This part of the report searches 8 crystals that contain magnesium for one with an elastic constant C11 of 299.9 GPa, within 8.0 GPa, and the elastic constant C11 of each candidate is calculated in turn with PBEsol in the unnamed code.

Earlier calculations provide the formation energy of all the candidates, and these values are collected in the following table.

\begin{tabular}{lrr}
\hline
candidate & structure & formation energy (eV/atom) \\
\hline
MgCd2HgS4 & I-42m & -0.7246 \\
MgSnN2 & P3m1 & -0.3176 \\
Mg2SiGeSe6 & R3 & -0.5776 \\
MgZnSn & half-Heusler & -0.1233 \\
KMgScN2 & P-4m2 & -0.8593 \\
MgHfO3 & R-3 & -3.1917 \\
Mg3Sn2S2 & R-3m & -0.3770 \\
Mg2SiGeN4 & I-4 & -0.9467 \\
\hline
\end{tabular}

Among crystals that contain magnesium, previous results suggest that when the formation energy is higher, the elastic constant C11 is mostly lower, so this relation was used to select candidates.

The first calculation was done for KMgScN2, and the result is 126.8 GPa. The result is too low, which points to a lower formation energy. The next candidate is therefore MgHfO3, with a formation energy of -3.1917 eV/atom, and it gives 295.7 GPa. This is close enough to the target of 299.9 GPa, so this crystal is the one that was sought, found after two runs.